Our task is to find a crystal. It should have a transverse speed of sound of 3.950 km/s, within 0.080 km/s. The candidates are 12 crystals that contain nitrogen, and we calculate them one by one with PET-MAD-S 1.6 in UPET. The next table shows one known value per candidate. It is the volume per atom, taken from earlier calculations.

| candidate | structure | volume per atom (Å³) |
|---|---|---|
| GaIn4As2N3 | R3m | 19.078 |
| LuSbPNF2 | Pm | 17.962 |
| In2AsN | P-4m2 | 21.294 |
| YSc4AlN6 | P2/m | 11.431 |
| Ta5VN6 | P-6 | 11.126 |
| Ga6SbAs3N2 | P3m1 | 19.659 |
| Nb6SiC2N3 | Amm2 | 12.113 |
| Ga2InAsN2 | Imm2 | 15.956 |
| YAl2GaN4 | P-42m | 12.413 |
| ZrHfNbN3 | Imm2 | 11.559 |
| Ta3Nb3C2N | P3 | 13.750 |
| Sc3Al2InN6 | P3m1 | 13.203 |

Here is a useful pattern from earlier results. Among crystals that contain nitrogen, the transverse speed of sound is mostly lower when the volume per atom is larger. This guides the search.

1. Our first choice is Ta3Nb3C2N. For it we obtain 2.939 km/s.
2. This result is too low. So we pick a crystal with a smaller volume per atom. We choose YSc4AlN6, whose volume per atom is 11.431 Å³. It gives 5.595 km/s.
3. A linear estimate from the last two results places the target near a volume per atom of 12.867 Å³. The closest remaining candidate is Sc3Al2InN6, at 13.203 Å³, giving 3.868 km/s.
4. By a straight line through the last two points, the target lies near 13.119 Å³ in volume per atom. YAl2GaN4 (12.413 Å³) is nearest and gives 3.978 km/s.

This crystal fits. The search is over.